One of 10 crystals that contain sulfur with a maximum instantaneous d-shell moment of 1.97 μB, within a tolerance of 0.02 μB, is sought. The candidates are calculated in turn with PBEsol+DMFT, using w2dynamics 1.1.5 on the bands of Quantum ESPRESSO 7.5. Prior to these calculations, the structures had been relaxed with r2SCAN+D3(BJ). DMFT describes the paramagnet at 600 K.

Values of the maximum lasting d-shell moment are available from earlier calculations for all candidates and are summarised in the following table.

| candidate | max. lasting moment of a d shell (μB) |
|---|---|
| HfTiVTe2S4 (Cm) | 2.1 |
| VP2S6 (R3) | 1.2 |
| TaNbS4 (Pm) | 0.3 |
| TiS3 (P2_1/m) | 0.0 |
| TaNbS4 (P-3m1) | 0.2 |
| NbS2 (Cmcm) | 0.3 |
| WMo3Se6S2 (Cm) | 0.0 |
| NbW2MoS8 (Pmm2) | 0.1 |
| Nb2WS6 (P-6m2) | 0.2 |
| PdS2 (CdI2 type) | 0.0 |

The selection makes use of the observation, from earlier results for crystals that contain sulfur, that a larger maximum lasting d-shell moment is mostly accompanied by a larger maximum instantaneous d-shell moment. For the first candidate, Nb2WS6, the calculation gives 1.69 μB. This result is too low, so a crystal with a larger maximum lasting d-shell moment is taken next: TaNbS4 (Pm), with a maximum lasting d-shell moment of 0.3 μB. It gives 1.69 μB. The value is too low. The next candidate is therefore VP2S6, whose maximum lasting d-shell moment is larger, at 1.2 μB, and for which 1.98 μB is obtained. The result lies within the tolerance of the target, so this is the crystal that was looked for, and the search is concluded after three runs.